# Reaching a set band gap in CaF2 (fluorite) by changing the biaxial strain in the (111) plane

Target: a band gap of 9.862 eV for CaF2 (fluorite), with a tolerance of 0.006 eV. We vary the biaxial strain in the (111) plane and calculate each case with HSE06@PBE in GPAW. The atoms sit where a prior LDA relaxation put them. The available runs are at -1, -0.5, 0, +0.5 and +1 % only.

At +0.5 % the result is 9.799 eV. That is too low. One run does not tell us which way to go, so we try +1 % next and get 9.764 eV.

The linear estimate from the last two runs is about -0.40 %. The nearest setting we can use is -0.5 %: 9.864 eV. The result matches 9.862 eV within the tolerance, which ends the search after three runs.